Which of 12 crystals of space group Pmc2_1 has a mean nearest-neighbour distance of 3.02 Å, within 0.03 Å? This was determined by calculating the mean nearest-neighbour distance of one candidate at a time in GPAW with PBEsol.

The mean atomic mass is already known for every candidate and is listed below.

\begin{tabular}{lr}
\hline
candidate & mean atomic mass (u) \\
\hline
ScNbSiGe & 59.64 \\
Cs2Sn2Br5Cl & 93.82 \\
AlBN2 & 16.45 \\
ScVSiGe & 49.15 \\
TiIrSi2 & 74.06 \\
SrCaH4 & 21.96 \\
ScTaSiGe & 81.66 \\
TiRu2MoSi2 & 67.02 \\
Cu3PS4 & 43.73 \\
InAlN2 & 42.45 \\
ScTaGa2Pt2 & 125.92 \\
TaAl2Pt & 107.50 \\
\hline
\end{tabular}

Earlier results for crystals of space group Pmc2_1 indicate that those with a higher mean atomic mass mostly have a larger mean nearest-neighbour distance, and the choice was guided by this.

The first candidate is ScVSiGe, for which a mean nearest-neighbour distance of 2.52 Å is obtained. Too low a value is obtained, so the search moves to a higher mean atomic mass. Cs2Sn2Br5Cl, at 93.82 u, gives 3.01 Å. The search therefore stops here, since this is the crystal that was sought.